Which of the 10 crystals of space group Cm that contain tellurium has a Debye temperature of 138 K, within 3 K? We calculate the Debye temperature of one candidate after another with PET-OMAD-S in UPET. Earlier calculations provide the mean nearest-neighbour distance for each of the candidates, which we collect in the table below.

\begin{tabular}{lr}
\hline
candidate & mean nearest-neighbour distance (Å) \\
\hline
Zn2Cd2TeSe3 & 2.5328 \\
Zn5CdTe2Se3S & 2.4523 \\
ZnCdHgTe3 & 2.6941 \\
Tl2Bi2TeSe3 & 3.0149 \\
Mg2ZnHgTe4 & 2.7153 \\
TiSn3TeSe3S4 & 2.5569 \\
Tl2Bi2Te3Se & 3.0880 \\
Mg2ZnPbTe4 & 2.7376 \\
ZnCd3TeSe2S & 2.4926 \\
MgCd7Te5Se3 & 2.6969 \\
\hline
\end{tabular}

Earlier results for crystals of space group Cm that contain tellurium show that those with a larger mean nearest-neighbour distance mostly have a lower Debye temperature, and we use this to guide the choice of the next candidate.

The first candidate is ZnCdHgTe3, whose Debye temperature comes out at 161 K.

That is too high, so the next candidate should have a larger mean nearest-neighbour distance: Mg2ZnHgTe4, with 2.7153 Å, which gives 164 K.

This goes against the rule of thumb, since Mg2ZnHgTe4 lands further from the target. Other things than the mean nearest-neighbour distance matter too, and the search carries on. Since the result is above the target, we turn to a crystal with a larger mean nearest-neighbour distance, namely Mg2ZnPbTe4 (2.7376 Å). It gives 137 K.

We have therefore found the crystal in question and can stop here.